Calculations with PBE+D3(BJ) in the unnamed code were run on one candidate at a time to find which of 11 crystals that contain tin had a formation energy of -0.6100 eV/atom, within 0.0400 eV/atom.

Earlier calculations had already given volume per atom for every candidate. These values are listed below.

```
candidate,volume per atom (Å³)
Sn3Se4S2 (C2/m),24.612
MgSnO2 (P4/nmm),14.510
Sn2SeS3 (P3m1),23.297
NbSnSeS3 (P3m1),20.794
Zn3Sn5O8 (P4mm),16.959
Mo3SnS8 (Imm2),18.573
ZrSnSe2S2 (P3m1),23.782
VMo2SnS8 (P-6m2),18.186
Sn2Se3S (P-6m2),23.520
Sn2SeS3 (Pm),23.415
Ge2SnSe3S3 (P31m),22.017
```

Among crystals that contain tin, a larger volume per atom had mostly gone with a higher formation energy in earlier results, and the choice was guided by this.

1. Starting with Sn2Se3S, the result was -0.1933 eV/atom.
2. Since the last result exceeded the target, NbSnSeS3 was tried next, as its volume per atom of 20.794 Å³ was smaller. It gave -0.6187 eV/atom.

The tolerance was met with this crystal, and the search ended.